The question is which of 12 crystals of space group I-4m2 has a longitudinal speed of sound of 7.85 km/s, within 0.20 km/s. We calculate the longitudinal speed of sound with GFN1-xTB in tblite, one candidate at a time.

Earlier calculations already give the volume per atom for every candidate. These values are collected here.

```
candidate  volume per atom (Å³)
AlIn2AsP2                24.776
Si4GeSn                  23.780
B3PN2                     7.797
B5SbAs2P2                13.238
Si3Ge5Sn2                24.821
In3AsP2                  27.044
Be4CdTe5                 23.647
Si2Sn                    25.142
Si4SnC5                  11.658
Si4Ge5Pb                 24.726
Al3As2P                  21.525
Si5Sn                    23.395
```

Earlier results for crystals of space group I-4m2 show that those with a larger volume per atom mostly have a lower longitudinal speed of sound. We use this to guide the choice of candidates. Our first calculation was for Si2Sn. Its longitudinal speed of sound is 5.44 km/s. That is too low, so the next candidate should have a smaller volume per atom. We chose Si5Sn, whose volume per atom is 23.395 Å³, and it gives 6.49 km/s. A linear estimate from the two most recent results gives a volume per atom of about 21.132 Å³. The nearest remaining crystal is Al3As2P, with 21.525 Å³, and it gives 5.71 km/s. Against the rule of thumb, Al3As2P takes us further from the target. Clearly the volume per atom is not the only factor. Since the value is too low, we picked B5SbAs2P2, which has a smaller volume per atom of 13.238 Å³. The result is 7.98 km/s. B5SbAs2P2 meets the target with 7.98 km/s, after four runs.